Calculations with PET-OMat-S in UPET 0.3.1 are used to track down the pressure at which the volume per atom of C (diamond) comes to 5.510 Å³, allowing a margin of 0.010 Å³. Because runs can only be performed at 0, 4, 8, 12 and 16 GPa, the question comes down to choosing among these settings.

To begin with, a run at 0 GPa gives 5.706 Å³. It is known that pressure lowers the volume per atom. Since the value found so far is too high, the search shifts accordingly to 8 GPa, where the result is 5.603 Å³. A linear estimate from the last two runs points to roughly 15.2 GPa, so the next run uses the nearest available setting, 16 GPa, and yields 5.508 Å³. That is within the tolerance, so the search ends there, after three runs.

Gathered in one place, the runs look like this, listed from first to last.

```
pressure (GPa)  volume per atom (Å³)
0                              5.706
8                              5.603
16                             5.508
```